Zr3HfSe12 (Cm): adjusting the strain along [010] under uniaxial stress to match a given minimum direct gap

Here is a search problem. For Zr3HfSe12 (Cm), at which strain along [010] under uniaxial stress does the minimum direct gap come to 1.344 eV within 0.020 eV? The runs use r2SCANh in the unnamed plane-wave code. A relaxation with HSE06+D3 provided the crystal structures for these calculations. For this exercise, a calculation can be done at -3, -1.5, 0, +1.5 and +3 %, but not in between or beyond these values.

Our first try is at 0 %, and it comes out at 1.504 eV. Since the result is too high and one point says nothing about the trend, we also try +1.5 %. This gives 1.596 eV. A straight line through the last two runs reaches the target at about −2.6 %. The nearest available setting is −3 %, and it gives 1.139 eV. Drawing a straight line through the last two points, we expect the target near −1.0 %. We run the closest setting, −1.5 %, and get 1.334 eV. That is close enough to the target of 1.344 eV, and we can stop.